# Picking one of the crystals of space group Amm2 to match an effective hole mass

Calculations with LAK in VASP 6.6.1, done one candidate at a time, were used to find which of 9 crystals of space group Amm2 has an effective hole mass of 1.60 mₑ, within 0.04 mₑ. The minimum direct gap of each candidate is known from earlier calculations:

| candidate | minimum direct gap (eV) |
|---|---|
| KYZr2O6 | 4.787 |
| KYTi2O6 | 3.122 |
| KScTi2O6 | 3.415 |
| Be3CdSeS3 | 2.626 |
| KYHf2O6 | 5.179 |
| KYSn2O6 | 3.293 |
| Li5PS4Cl2 | 3.535 |
| GeSnO3 | 3.358 |
| HfTiSn2O6 | 2.323 |

The choice is guided by earlier results for crystals of space group Amm2, where a larger minimum direct gap mostly came with a larger effective hole mass. Starting with GeSnO3, the effective hole mass comes out as 1.47 mₑ. That is below target. Next is Li5PS4Cl2, with a larger minimum direct gap of 3.535 eV. Result: 1.60 mₑ. This crystal meets the target within the tolerance. Total: two runs.